To find out which share of Rb replaced by K brought the volume per atom of Rb3Au3Sb2 (R-3m) to 31.54 Å³ (within 0.10 Å³), I did a series of calculations in VASP with PBEsol. The calculations could only be run at 0, 33.3, 66.7 and 100 %.

At 66.7 %, the first result was 30.55 Å³.

The value was below the target, but a single run gave no direction, so I tried 33.3 % as well. That gave 31.61 Å³.

That was within the tolerance of the target, so the search stopped there.

An interpolation between the calculated points gave about 35.5 % for exactly 31.54 Å³.